### A screen of crystals of three elements by density

Among 16 crystals of three elements, one was sought with a density of 5.85 g/cm³, within 0.30 g/cm³. The PBEsol calculations, run in VASP, took one candidate at a time. Each candidate's mean atomic mass was already available and is listed below.

| candidate | mean atomic mass (u) |
|---|---|
| Al3Ru3W2 (P-6m2) | 94 |
| NbAl3Ni2 (P4/mmm) | 49 |
| TaNb2N3 (C2/m) | 68 |
| CoRuSi4 (R-3m) | 45 |
| KNaH2 (P4/mmm) | 16 |
| LuAsO3 (R-3c) | 60 |
| InCuSn2 (P-6m2) | 104 |
| Li2PdH4 (I4/mmm) | 18 |
| CaMg2N2 (P-3m1) | 23 |
| Al2CoRh (C2/m) | 54 |
| Zn2NCl (P3m1) | 45 |
| Sc2GeTe4 (I-4m2) | 96 |
| BeFeCo2 (P4/mmm) | 46 |
| CuBTe2 (I-42d) | 82 |
| CoPdSi2 (P4/mmm) | 55 |
| LaScIr4 (F-43m) | 159 |

Among crystals of three elements, a higher mean atomic mass had mostly gone together with a higher density in earlier results. The search made use of this.

The search began with CoRuSi4, which gave 5.54 g/cm³. With the result too low, the next pick was NbAl3Ni2, whose mean atomic mass was higher at 49 u. It gave 6.09 g/cm³. This was the crystal in question, since its value lay within the tolerance of the target.